# Among films that contain cadmium, a crystal with a given electron affinity

Here 13 films that contain cadmium are searched for an electron affinity of 3.402 eV, within 0.060 eV, with one candidate at a time calculated by HSE06 in VASP 6.6.1. The crystal structures had been relaxed with PBE before these calculations.

The band gap of each candidate is known from earlier calculations and is listed below.

| candidate | crystal structure | film | band gap (eV) |
|---|---|---|---|
| MgZnCdO3(001) | – | 9 Å, Cd at the surface | 1.4 |
| CdSbS2Cl(001) | Pnma | 19.2 Å | 1.6 |
| HgCdTe2(11-20) | R3m | 7.1 Å | 1.7 |
| CdHg2Te2S(11-20) | P3m1 | 9.1 Å | 1.6 |
| CdZnS2(10-10) | P6_3mc | 3.5 Å | 3.1 |
| Mg2ZnCdO4(11-20) | P3m1 | 8.4 Å | 3.0 |
| AlInCdO4(11-20) | R3m | 6.7 Å | 2.6 |
| Zn4CdTe5(100) | I-4m2 | 8.9 Å | 2.4 |
| CdHgS2(11-20) | R3m | 8.4 Å | 2.0 |
| Cd5Te3Se2(010) | Cm | 4.6 Å | 2.7 |
| Cs2CdF4(001) | I4/mmm | 14.9 Å | 5.9 |
| CdPbTeSe(11-20) | R3m | 4.4 Å | 2.7 |
| CdHgSeS(11-20) | R3m | 4.3 Å | 2.4 |

The choice is guided by earlier results for films that contain cadmium: in these, a larger band gap mostly comes with a smaller electron affinity. To begin with, CdSbS2Cl(001) is calculated and yields 4.308 eV. That is too high, so a crystal with a larger band gap comes next: Cd5Te3Se2(010), whose band gap is 2.7 eV. It gives 3.373 eV. The crystal thus meets the target within the tolerance, and the search ended.